Here's the question. We have 8 crystals of two elements. Which one has a volume per atom of 20.263 Å³, within 0.500 Å³? We calculate the volume per atom with rVV10 in Quantum ESPRESSO, one candidate at a time. We don't have to calculate the mean atomic mass. It's already known for every candidate:

```
candidate           mean atomic mass (u)
PbO (P4/nmm)                         112
ZnO (P4/nmm)                          41
CdSe (zinc blende)                    96
SiO2 (fluorite)                       20
GaAs (wurtzite)                       72
SiC (P6_3mc)                          20
MoSe2 (R3m)                           85
PtO2 (CdI2 type)                      76
```

For crystals of two elements, a higher mean atomic mass mostly goes with a larger volume per atom. That is what earlier results show. So it guides our choice.

1. Start with PtO2. It comes out at 11.852 Å³.
2. Below target. Next is PbO, whose mean atomic mass is higher, at 112 u. We get 20.569 Å³.

That is within the tolerance of the target. So we have found it, after two runs.